Exercise: searching crystals of space group Pmn2_1 that contain antimony for a wanted maximum zone-centre phonon frequency without LO shift

Exercise: which of 11 crystals of space group Pmn2_1 that contain antimony has a maximum zone-centre phonon frequency without LO shift of 304.45 cm⁻¹, within 5.00 cm⁻¹? The maximum zone-centre phonon frequency without LO shift is calculated with PBEsol in the unnamed plane-wave code, one candidate at a time. For every candidate we already know the mean atomic mass. The table gives it.

```
candidate  mean atomic mass (u)
InAlSb2                    96.3
AuSnSb                    145.8
Ga2SbAs                    84.0
Al2SbAs                    62.7
GaAlSb2                    85.1
In2SbCl                    96.7
NiSnSb                     99.7
CuSnSb                    101.3
In2SbAs                   106.6
FeSbI                     101.5
PtSnSb                    145.2
```

To choose, we look at earlier results for crystals of space group Pmn2_1 that contain antimony. There, a lower maximum zone-centre phonon frequency without LO shift mostly goes with a higher mean atomic mass.

For AuSnSb, the first candidate, we get 167.11 cm⁻¹. The value is below the target. The next candidate should have a lower mean atomic mass. We take GaAlSb2, whose mean atomic mass is 85.1 u. The result is 312.50 cm⁻¹. The result lies above the target. So we turn to InAlSb2, which has a higher mean atomic mass of 96.3 u. Its value is 303.65 cm⁻¹. This crystal is the one we were looking for.